**Adjustment of strain along [010] under uniaxial stress to obtain a given uniaxial stress in TaGa (Cmmm)**

This section determines the strain along [010] under uniaxial stress at which the uniaxial stress of TaGa (Cmmm) reaches 4.84 GPa, within 0.40 GPa. The question is answered by calculations with PBE in VASP 6.6.1. Only the settings -3, -1.5, +1.5 and +3 % are accessible to calculation.

The search begins at −1.5 %, where the result is −1.79 GPa.

The result so far is too low. The relation that more stretching needs more tensile stress determines the side on which the search continues, and the calculation at +3 % yields 4.72 GPa.

The value falls within the accepted tolerance, which brings the search to an end after two runs.